Finding the pressure that gives TiRu (CsCl type) a target lattice parameter a

Using CP2K at the PBE level, we searched for the pressure giving TiRu (CsCl type) a lattice parameter a of 3.0705 Å, within 0.0010 Å. Only 0, 1.5, 3 and 4.5 GPa can be used as settings for the runs.

A first calculation at 0 GPa yields 3.0813 Å.

The value so far is too high. Since pressure usually shortens the lattice parameters, the next run uses 1.5 GPa, which gives 3.0743 Å.

The last two points, joined by a straight line, meet the target at about 2.3 GPa. We used 3 GPa, the nearest setting, which gives 3.0675 Å.

No setting meets the tolerance. The target of 3.0705 Å lies between the results for the neighbouring settings 1.5 GPa and 3 GPa, but neither is close enough. The closer is 3 GPa, at 3.0675 Å. A straight line between the two results reaches the target at about 2.3 GPa.